This section searches for the pressure that gives MoP (WC type) an elastic constant C13 of 183 GPa, within 2 GPa, using PBEsol in VASP 6.6.1. Runs are limited to 0, 2, 4, 6 and 8 GPa, and no other setting can be chosen.

A first run at 0 GPa yields 167 GPa. With the first result too low and the first setting already at the edge of the range, there is only one direction left to search. Running 2 GPa next gives 174 GPa. The linear estimate from the last two runs is about 4.6 GPa, so the next run is at 4 GPa, the nearest available setting. It gives 182 GPa. That is close enough to 183 GPa to fall within the tolerance, and the search stops after three runs.

All runs described so far are summarized below, listed in the order they were performed.

| pressure (GPa) | C13 (GPa) |
|---|---|
| 0 | 167 |
| 2 | 174 |
| 4 | 182 |